The question taken up next concerns K2Te (antifluorite): which biaxial strain in the (001) plane gives it a mean nearest-neighbour distance of 3.486 Å, to within 0.002 Å? It is settled by calculations with SevenNet-l3i5+D3(BJ) in SevenNet 0.13.0. Calculations are available at -2, -1, 0, +1 and +2 % and at no other settings.

We begin at 0 %, where the calculation yields 3.490 Å. So far the result is too high. It is known that stretching a crystal usually moves its atoms apart, and this points the search toward -1 %. The value there is 3.479 Å. Between -1 % and 0 %, two adjacent settings, the target of 3.486 Å is passed, but both results miss it by more than the tolerance. Of these, 0 % comes nearest, at 3.490 Å. Linear interpolation places the target at about -0.4 %.